At which pressure does the basal-plane lattice thermal conductivity at 300 K of B (R-3m) reach 96.1 W/(m K), within 1.0 W/(m K)? We answer this with PET-MAD-S 1.6 calculations in UPET. Keep in mind that runs exist for 0, 2.5, 5, 7.5 and 10 GPa only.

Starting at 10 GPa, we obtain 117.3 W/(m K). With 7.5 GPa, the next run gives 111.2 W/(m K). This is the only direction left, because the first run used the last setting at one end of the range and its value was too high. We are closer now, but still short of the target. Going further to 2.5 GPa gives 96.7 W/(m K). This is within the tolerance, so the search ends here.

The table below lists all the runs described above, in the order in which they were made.

| pressure (GPa) | basal-plane lattice thermal conductivity at 300 K (W/(m K)) |
|---|---|
| 10 | 117.3 |
| 7.5 | 111.2 |
| 2.5 | 96.7 |